Which of the crystals of space group C2/c has the wanted formation energy

The task is to find, among 12 crystals of space group C2/c, one whose formation energy is -1.482 eV/atom to within 0.100 eV/atom. Each candidate is calculated separately with PBEsol in GPAW. We begin from earlier calculations, which give the following mean nearest-neighbour distance for the candidates.

```
candidate  mean nearest-neighbour distance (Å)
LiSbS2                                  2.6070
CsGaS2                                  2.6316
NaNiSe2                                 2.4777
Al2Ga                                   2.8233
TiTaNbN3                                2.1236
VZnF5                                   1.9246
Co2Os                                   2.4739
KFeS2                                   2.4450
CaCoSi2O6                               1.7428
GeSn3                                   2.8512
LaNbO4                                  1.9646
LuScTi2O7                               1.8838
```

For crystals of space group C2/c, earlier results show that mean nearest-neighbour distance and formation energy mostly rise together: a larger mean nearest-neighbour distance usually means a higher formation energy. The choice follows from this. The first candidate is CsGaS2, with a formation energy of -1.084 eV/atom. Too high. A smaller mean nearest-neighbour distance should help, so the next candidate is NaNiSe2, with a mean nearest-neighbour distance of 2.4777 Å. It gives -0.471 eV/atom. The result for NaNiSe2 moved away from the target, against the rule of thumb, so the mean nearest-neighbour distance is not all that counts. The search continues. Since the value is too high, we choose TiTaNbN3, whose mean nearest-neighbour distance is smaller, at 2.1236 Å. Its result is -1.423 eV/atom. This is the crystal we were looking for, so the search ends here.